Gap between filled and empty levels among tin-doped crystals that contain oxygen

The question here is which of 10 tin-doped crystals that contain oxygen reaches a gap between filled and empty levels of 2.749 eV, give or take 0.100 eV. We calculated the gap between filled and empty levels one candidate at a time, using r2SCAN+D3(BJ) in the unnamed code. We start from the changes in volume per atom of the candidates, which were calculated before:

```
candidate  crystal structure                      defect  change in volume (%)
ZrO2                  Pca2_1  Sn-doped, cell of 24 atoms                  0.15
GeO2                P4_2/mnm  Sn-doped, cell of 48 atoms                  1.82
CaGe2O5                 Pbam  Sn-doped, cell of 32 atoms                  2.80
TiAl2O5                 Cmcm  Sn-doped, cell of 48 atoms                  2.53
LaAlO3                  R-3c  Sn-doped, cell of 40 atoms                  3.12
AlGa2InO6                 R3  Sn-doped, cell of 40 atoms                  2.87
MgZnO2                 P-4m2  Sn-doped, cell of 32 atoms                  3.36
AlGa3O6                   R3  Sn-doped, cell of 40 atoms                  2.91
BaTiO3                  Amm2  Sn-doped, cell of 40 atoms                  0.97
ZnO                 wurtzite  Sn-doped, cell of 36 atoms                  2.63
```

For tin-doped crystals that contain oxygen, a larger change in volume per atom usually goes along with a smaller gap between filled and empty levels, based on earlier results. This helped us choose the next candidate.

For Sn-doped TiAl2O5, our first candidate, we get a gap between filled and empty levels of 0.000 eV.

The result is too low. Sn-doped BaTiO3, with a change in volume per atom of 0.97 %, is a candidate with a smaller change in volume per atom, and it gives 2.780 eV.

That is close enough, so this is the one.